We determine the pressure at which MgFePbH6 (F-43m) has a minimum direct gap of 0.24 eV. The tolerance is 0.02 eV. Calculations use PBEsol as implemented in VASP 6.6.1. Calculations are available only at 0, 4, 8 and 12 GPa.

The initial setting is 0 GPa. It yields 0.57 eV. The opening run, at an extreme setting, returns too high a value. This leaves settings on one side only. With 4 GPa, the result is 0.45 eV. A linear estimate places the target near 11.0 GPa. The closest available setting is 12 GPa. The run gives 0.23 eV. This is within the tolerance, so no further run is needed.